**Control of the in-plane stress of Al3In4As4P3 (R3m) by biaxial strain in the (0001) plane**

Using tblite with GFN1-xTB, we search for the biaxial strain in the (0001) plane that brings the in-plane stress of Al3In4As4P3 (R3m) to -0.77 GPa within 0.10 GPa. Calculations are available only at -1, -0.5, +0.5 and +1 %.

At +0.5 %, the result is 0.53 GPa. The result so far is too high. Given that more stretching needs more tensile stress, -1 % is run next and yields -1.05 GPa. A straight line through the last two runs reaches the target at about -0.73 %. The nearest available setting, -0.5 %, gives -0.51 GPa. No available setting reaches the target of -0.77 GPa within tolerance. The results for the neighbours -1 % and -0.5 % lie on either side, with -0.5 % closest at -0.51 GPa. A straight line between them meets the target at about -0.74 %.